### Finding the biaxial strain in the (010) plane that gives Ba2YCu3O7 (Pmmm) the volume per atom we want

At what biaxial strain in the (010) plane does the volume per atom of Ba2YCu3O7 (Pmmm) reach 12.496 Å³, to within 0.030 Å³? In this example we answer that question with PBEsol calculations in VASP. Only the following settings are available for the runs: -4.5, -3, -1.5 and 0 %.

The first run, at 0 %, gives 12.956 Å³. So far the value is too high. Since stretching a crystal usually gives it more volume, the next setting to try is −1.5 %, which gives 12.733 Å³. Using a linear estimate based on the last two runs, the target should lie at about −3.1 %. We try −3 %, the nearest available setting, which gives 12.511 Å³. This is within the tolerance, so the search ends here.